**Which of the crystals of space group Cc has the wanted volume per atom**

We search 14 crystals of space group Cc for one whose volume per atom equals 29.50 Å³ within 0.90 Å³. Each candidate in turn gets a calculation with PBEsol in VASP 6.6.1.

The following table shows the mean atomic mass, known in advance for every candidate.

| candidate | mean atomic mass (u) |
|---|---|
| MgZn2O3 | 33.84 |
| InAgTeSe | 107.32 |
| AlIn2P3 | 58.26 |
| Ga2PbO4 | 58.66 |
| SnSiO4 | 35.13 |
| MgCd3Te4 | 108.99 |
| Zn3AlGaN4 | 38.76 |
| SiGeAs2O | 53.31 |
| LiAgCO3 | 29.14 |
| Si3Sn3N8 | 39.46 |
| RuWN2 | 78.23 |
| ZnWSe4 | 94.18 |
| BaPI | 98.40 |
| Mg4Se3S | 45.77 |

Earlier results for crystals of space group Cc guide the search. In these crystals, the volume per atom is mostly larger when the mean atomic mass is higher.

Starting with MgZn2O3, we find a volume per atom of 11.85 Å³. Since the value is too low, we choose ZnWSe4, with a higher mean atomic mass of 94.18 u. The calculation gives 22.40 Å³. The value falls short, so the search moves to a higher mean atomic mass. MgCd3Te4, at 108.99 u, returns 34.03 Å³. The last two points, on a straight line, place the target near a mean atomic mass of 103.22 u. We choose InAgTeSe, whose mean atomic mass of 107.32 u comes closest, and obtain 30.05 Å³. With this result, the search has found the crystal it needs.